**Finding the biaxial strain in the (0001) plane at which MoTeSe (P-6m2) reaches a chosen maximum zone-centre phonon frequency without LO shift**

Using VASP 6.6.1 with r2SCAN+D3(BJ), several runs were made to find the biaxial strain in the (0001) plane at which MoTeSe (P-6m2) has a maximum zone-centre phonon frequency without LO shift of 347.6 cm⁻¹, allowing a difference of 0.8 cm⁻¹. No settings other than -4.5, -3, -1.5 and 0 % can be used in the calculations.

At 0 %, the first calculation gives 342.1 cm⁻¹. Since the first result was too low and it came from the setting at the very end of the range, the search had to move in the only direction left. This led to -1.5 %, which gave 347.8 cm⁻¹.

The result is within the tolerance, so the search is complete after two runs. Interpolation between the runs gives about -1.45 % as the setting for exactly 347.6 cm⁻¹.